**Selecting from point defects in crystals that contain silicon by target defect formation energy**

One candidate at a time, the defect formation energy of 11 point defects in crystals that contain silicon is calculated with LDA in VASP until one comes to 4.172 eV within 0.200 eV.

Below is the maximum shift of a host atom of each candidate, taken from earlier calculations.

```
candidate   crystal structure                                                defect  max. shift of a host atom (Å)
Co2NiSi6                P-3m1  Si vacancy (next to 1 Co and 3 Ni), cell of 35 atoms                          0.052
ZrSi5N8                   I-4                      O interstitial, cell of 29 atoms                          0.492
TiPd2PtSi4                 Pm                   Pd-on-Ti antisite, cell of 32 atoms                          0.169
Si3Ge3N8                  P-6                      N interstitial, cell of 29 atoms                          0.458
Si7Ge6C                    Cm            Si vacancy (site 5 of 7), cell of 27 atoms                          0.565
SnSiO4                P-42_1m                          Si vacancy, cell of 23 atoms                          0.681
Ti2NiRuSi2               R-3m                   Si-on-Ni antisite, cell of 24 atoms                          0.159
Si4SnC5                    Cm      C-on-Si antisite (site 1 of 4), cell of 30 atoms                          0.247
ZrHf2TiSi8                 Pm     Zr-on-Hf antisite (site 2 of 2), cell of 24 atoms                          0.010
TiNiSi2                P4/mmm                   Si-on-Ti antisite, cell of 32 atoms                          0.227
TiCoNi2Si2             Pmc2_1                          Co vacancy, cell of 23 atoms                          0.107
```

The choice is guided by earlier results for point defects in crystals that contain silicon: where the maximum shift of a host atom is larger, the defect formation energy is mostly higher too. The first candidate is the Si-on-Ni antisite in Ti2NiRuSi2, with a defect formation energy of 1.266 eV. Below target. Next is the C-on-Si antisite in Si4SnC5, whose maximum shift of a host atom is larger, at 0.247 Å. It returns 3.865 eV. That is too low. The next candidate has a larger maximum shift of a host atom: the N interstitial in Si3Ge3N8 (0.458 Å), which gives 4.440 eV. Search closed without a match. On the results so far and the rule guiding the search, the wanted crystal should have a maximum shift of a host atom between 0.247 Å and 0.458 Å, but none of the untried candidates falls within that range. The nearest result was that of the N interstitial in Si3Ge3N8, at 4.440 eV.